# Li4NCl (R-3m): biaxial strain in the (10-10) plane required for a target minimum direct gap

Calculations with PBEsol in VASP 6.6.1 determine at which biaxial strain in the (10-10) plane the minimum direct gap of Li4NCl (R-3m) reaches 1.988 eV within 0.010 eV. Calculations are available only at -1.5, 0, +1.5 and +3 %.

The first run, at +3 %, gives 1.733 eV. The first run used an extreme setting and gave a value below the target, so only settings on one side remain. The next is 0 %, which gives 1.924 eV. A linear estimate from the last two runs puts the target at about -1.0 %. The nearest setting available is -1.5 %, which gives 1.990 eV. This lies within tolerance, so the search stops after three runs.

For reference, the complete sequence of runs is tabulated below.

| strain (%) | minimum direct gap (eV) |
|---|---|
| 3 | 1.733 |
| 0 | 1.924 |
| -1.5 | 1.990 |